A target formation energy among crystals that contain lead

We look for a formation energy of -2.351 eV/atom, within 0.100 eV/atom, among 15 crystals that contain lead. One crystal is calculated at a time. The method is SevenNet-l3i5, and the program is SevenNet. Earlier calculations give the mean nearest-neighbour distance for every candidate. They are listed here.

\begin{tabular}{lrr}
\hline
candidate & structure & mean nearest-neighbour distance (Å) \\
\hline
Ta2PbBi2O9 & I4/mmm & 2.1282 \\
ZrTi2Pb3O9 & P-3m1 & 2.1088 \\
SrTi2PbO6 & P4mm & 2.0364 \\
Pb3Te2S & P-3m1 & 3.1583 \\
SnPbSe2 & R-3m & 3.0558 \\
Zn3PbTe2Se2 & Pm & 2.6040 \\
Sr2HfPbO6 & P4/m & 2.2019 \\
Si7Ge3Pb2 & Cm & 2.4865 \\
CaZr2PbO6 & P4mm & 2.1339 \\
Fe3SnPb & R-3m & 2.6351 \\
SrHfTiPbO6 & Pmmm & 2.1665 \\
CdPb2Te3 & P-3m1 & 3.1802 \\
SrCdPb2S6 & I-42m & 2.5931 \\
HgSnPb4Te6 & P-3m1 & 3.2007 \\
Hf2Pb3O7 & I4/mmm & 2.2053 \\
\hline
\end{tabular}

Candidates are chosen with one trend in mind. In earlier results for crystals that contain lead, those with a larger mean nearest-neighbour distance mostly show a higher formation energy.

The first crystal tried is SnPbSe2, with a formation energy of -0.500 eV/atom.

The last result is too high. A smaller mean nearest-neighbour distance should help, so Si7Ge3Pb2 (2.4865 Å) is calculated. It gives 0.180 eV/atom.

Si7Ge3Pb2 did not follow the tendency. Its result is further from the target. The mean nearest-neighbour distance is not the whole story, and the search goes on. Since the value is above the target, SrTi2PbO6 is chosen for its smaller mean nearest-neighbour distance of 2.0364 Å. Its result is -2.721 eV/atom.

A straight line through the last two results puts the target at a mean nearest-neighbour distance of about 2.0938 Å. Of the crystals left, ZrTi2Pb3O9 comes nearest, with 2.1088 Å. It gives -2.324 eV/atom.

The result is within the tolerance of the target. This crystal is the answer, found after four runs.